Finding the pressure that gives NaBr (rock salt) a chosen mean nearest-neighbour distance

Which pressure gives NaBr (rock salt) a mean nearest-neighbour distance of 2.7900 Å, within 0.0090 Å? This is found by calculation, with PBEsol in GPAW 26.7.0. Calculations are limited to 0, 1.5, 3 and 6 GPa.

First run at 0 GPa: the result is 2.9642 Å. So far the result is too high. It is known that pressure usually brings the atoms closer together. The search therefore moves to 3 GPa, which gives 2.8600 Å.

On a linear estimate the target lies at about 5.0 GPa. The nearest setting that can be used is 6 GPa. It gives 2.7914 Å. That meets the target of 2.7900 Å within the tolerance, so no further runs are needed.